We're looking among 8 crystals that contain tantalum for one with a minimum direct gap of 1.879 eV, give or take 0.090 eV. Each candidate is calculated with WC in Quantum ESPRESSO 7.5, one after the other. Each candidate's mean nearest-neighbour distance is already known from earlier calculations, and the table shows them.

| candidate | mean nearest-neighbour distance (Å) |
|---|---|
| Rb2TaNbO6 (Fm-3m) | 2.18 |
| LiTaO3 (Cmcm) | 1.90 |
| LiTaO3 (R3c) | 1.95 |
| K2TaNbO6 (Fm-3m) | 2.16 |
| Cs2TaNbO6 (Fm-3m) | 2.22 |
| TaNbAg2O6 (R-3) | 2.07 |
| Na2TaNbO6 (R-3) | 2.07 |
| Na2TaNbO6 (Fm-3m) | 2.14 |

The choice is guided by earlier results for crystals that contain tantalum, in which a larger mean nearest-neighbour distance mostly came with a smaller minimum direct gap. The first candidate is LiTaO3 (Cmcm), which gives 3.746 eV. The value is above the target, so we move to Na2TaNbO6 (Fm-3m), with its larger mean nearest-neighbour distance of 2.14 Å. It gives 1.928 eV. That meets the target of 1.879 eV within the tolerance, so this crystal is the answer. The search took two runs.